This memo sets out a search for the share of As replaced by Sb giving Al4GaAs3P2 (Imm2) a density of 3.54 g/cm³ within 0.02 g/cm³, using MACE-MPA-0 calculations in MACE 0.3.16. The settings that can be calculated are 0, 16.7, 66.7, 83.3 and 100 %. Values in between cannot be run.

The initial run was made at 83.3 % and gave 3.84 g/cm³.

The result exceeds the target, but one run cannot show the trend. A second run at 100 % gives 3.90 g/cm³.

Wrong direction: the next run was therefore at 66.7 %, on the opposite side, and gives 3.78 g/cm³.

On a linear estimate the target lies at roughly 0 %, so the next run was at 0 %. It gives 3.46 g/cm³.

Drawing a straight line through the two most recent results puts the target near 17 %. At 16.7 %, the closest available setting, the result is 3.55 g/cm³.

The value falls within tolerance, which concludes the search after five runs.